Band gap of MgZnCdO3 (P3m1) as a function of thickness of a film with (11-20) faces

We search for the thickness of a film with (11-20) faces that brings the band gap of MgZnCdO3 (P3m1) to 0.926 eV within 0.020 eV, using PBEsol in GPAW 26.7.0. We can run calculations only at 4.6, 6.2, 7.7 and 9.3 Å.

We start at 4.6 Å and obtain 1.175 eV.

The search opens at the extreme end of the range, and the result there is too high. That leaves settings on one side only. We run 6.2 Å next and obtain 1.008 eV.

The step helps but does not reach the target. The next run, at 7.7 Å, gives 0.936 eV.

That meets the target of 0.926 eV within the tolerance, and the search stops.